### Screening crystals of space group Fm-3m for a target band gap

Sought here is a crystal among 11 crystals of space group Fm-3m with a band gap of 1.149 eV, within 0.100 eV. Values come from RPBE in PySCF 2.15.1, one candidate at a time. Relaxation of the structures had been done with PBEsol ahead of these runs. For guidance, the known mean atomic mass of each candidate appears in the following table.

| candidate | mean atomic mass (u) |
|---|---|
| WMo3 | 117.9 |
| Rb2LiMoF6 | 38.8 |
| Li6Br3N | 29.5 |
| Ba2TaBiO6 | 76.1 |
| W3Mo | 161.9 |
| SrTi2PbO6 | 48.7 |
| Cs3Sb | 130.1 |
| K2TaCl6 | 52.4 |
| Cs2LiMoF6 | 48.3 |
| Ba2TaBiS6 | 85.7 |
| Ba2ZrTiO6 | 51.0 |

For crystals of space group Fm-3m, a higher mean atomic mass has mostly gone with a smaller band gap in earlier results. The choice is guided by that.

1. The first candidate is SrTi2PbO6, and its band gap comes out as 1.934 eV.
2. That is too high, so a crystal with a higher mean atomic mass is next: Ba2TaBiS6, whose mean atomic mass is 85.7 u. It gives 1.088 eV.

That matches the target of 1.149 eV, so this is the crystal the search was looking for. Total: two runs.